### Adjustment of biaxial strain in the (0001) plane to reach a target mean nearest-neighbour distance in Si4Ge7Sn3 (R3m)

For Si4Ge7Sn3 (R3m), the biaxial strain in the (0001) plane is sought at which the mean nearest-neighbour distance equals 2.4551 Å within a tolerance of 0.0006 Å. The mean nearest-neighbour distance is calculated with r2SCAN using VASP 6.6.1. Calculations are available only at 0, +0.5, +1 and +1.5 %.

The first run, at 0 %, gives 2.4511 Å. The value obtained so far is too low. Since stretching a crystal usually moves its atoms apart, the next setting is +0.5 %, which gives 2.4553 Å.

This lies within the tolerance, and no further runs are required. By interpolation between the runs, the exact target of 2.4551 Å would correspond to about +0.476 %.